Among 12 crystals of space group P4mm, a crystal with a maximum zone-centre phonon frequency without LO shift of 186 cm⁻¹, within 20 cm⁻¹, is sought. Candidates are calculated one after the other with MACE-MPA-0 in MACE. For all candidates, the mean atomic mass is known in advance. The values are given in the following table.

```
candidate	mean atomic mass (u)
Ti2CuPt	89
Pt2SiGe	123
BaNb2PbO6	63
TiTaMo2	105
NaHf2BiO6	68
TiAlCoRh	59
Ag3Rh3Sb2	109
TaSbP2O10	37
Al5Ni2IrRu2	65
FeNi4Cu2Pt	77
TaAlCoRh	92
TiTaCo9Mo	71
```

Among crystals of space group P4mm, a higher mean atomic mass has mostly been found together with a lower maximum zone-centre phonon frequency without LO shift in earlier results. The choice of the next candidate is guided by this.

A first calculation was made for Al5Ni2IrRu2, giving 373 cm⁻¹.

The last result lies above the target, which points to a crystal with a higher mean atomic mass. FeNi4Cu2Pt, at 77 u, produces 253 cm⁻¹.

Drawing a straight line through the last two results gives a mean atomic mass of about 84 u for the target. Among those left, Ti2CuPt (89 u) is nearest, and it yielded 278 cm⁻¹.

The result for Ti2CuPt moved away from the target, against the rule of thumb, so the mean atomic mass is evidently not all that counts. The search was continued. Since the result was too high, TiTaMo2 was chosen next for its higher mean atomic mass of 105 u. A value of 254 cm⁻¹ was obtained.

That is too high, so the next candidate should have a higher mean atomic mass: Ag3Rh3Sb2, with a mean atomic mass of 109 u. It gives 175 cm⁻¹.

The result matches the target, 186 cm⁻¹, and this crystal is accepted. The search is completed after five runs.